**Searching point defects in crystals that contain antimony for a target change in volume per atom**

Which of 12 point defects in crystals that contain antimony has a change in volume per atom of 2.36 %, to within 0.10 %? We calculate the change in volume per atom one candidate at a time with PBE in VASP 6.6.1.

For each candidate the distance to the site's neighbours is already known from earlier calculations:

```
candidate,crystal structure,defect,mean distance to neighbours (Å)
Cu4SbAs,P4mm,"Ge-doped, cell of 24 atoms",2.67
SrZn2Sb2,P-3m1,"Au-doped, cell of 30 atoms",2.88
La2AgIrSb2,R3m,"Mg-doped, cell of 24 atoms",3.11
Al4SbAs2P,P3m1,"Ge-doped, cell of 32 atoms",2.45
AlInSbAs,Pmm2,"Cd-doped, cell of 32 atoms",2.75
Na2BiSbO6,R3,"Cd-doped, cell of 40 atoms",2.43
Al6SbAs5,P3m1,"Sn-doped, cell of 48 atoms",2.61
SbAsTe2Se,C2,"Br-doped, cell of 30 atoms",3.26
Ga3Sb2As,P3m1,"Se-doped, cell of 24 atoms",2.67
Ga2SbP,P-4m2,"Si-doped, cell of 32 atoms",2.45
Al3In2SbAs4,R3m,"Si-doped, cell of 30 atoms",2.47
NbFeSb,half-Heusler,"Zr-doped, cell of 24 atoms",2.64
```

In earlier results for point defects in crystals that contain antimony, a larger distance to the site's neighbours usually came with a larger change in volume per atom. The search makes use of this.

Our first choice is Br-doped SbAsTe2Se, with a result of 4.18 %. This is too high, so we go to a crystal with a smaller distance to the site's neighbours: Au-doped SrZn2Sb2, whose distance to the site's neighbours is 2.88 Å. It gives 0.48 %. A straight line through the last two points reaches the target at a distance to the site's neighbours near 3.07 Å. The best match left is Mg-doped La2AgIrSb2, with a distance to the site's neighbours of 3.11 Å, which gives 1.17 %. To sum up the search: to reach 2.36 %, the wanted crystal would need a distance to the site's neighbours somewhere between 3.11 Å and 3.26 Å. This follows from the rule we used and from the results we already have. Among the candidates not yet tried, none has a distance to the site's neighbours in that range, so we end the search here. The best we reached was 1.17 %, for Mg-doped La2AgIrSb2.